To find a crystal among 8 crystals that contain copper with a formation energy of −0.22 eV/atom, within 0.05 eV/atom, the candidates were calculated one by one with SevenNet-l3i5, using SevenNet.

The table below gives the mean atomic mass of every candidate, which was known beforehand.

```
candidate   structure  mean atomic mass (u)
NbCu2BiO6         R-3                    52
La2AlCu3O6       C2/m                    49
Zn3CuO4            Cm                    40
Cu4SiGeO8        P3m1                    34
Al2Cu3Rh3        R-3m                    69
Zn5CuO6         P-4m2                    41
NbFeCo3Cu3      P-4m2                    65
CuAuO2           R-3m                    73
```

Earlier results for crystals that contain copper showed that those with a higher mean atomic mass mostly had a higher formation energy, and this guided the choice of candidates. The calculation for Zn5CuO6, the first candidate, gave −1.24 eV/atom. Since the result was too low, the next candidate was chosen with a higher mean atomic mass. This was CuAuO2 (73 u), which gave −0.05 eV/atom. The last two results, joined by a straight line, pointed to a mean atomic mass of about 68 u. The nearest remaining candidate, Al2Cu3Rh3 with 69 u, gave −0.32 eV/atom. The closest value obtained was −0.32 eV/atom, for Al2Cu3Rh3. The results up to that point, read together with the rule used to choose candidates, indicated that the wanted crystal would have a mean atomic mass between 69 u and 73 u. Because no remaining candidate had a mean atomic mass within that range, the search was concluded after three runs without a match.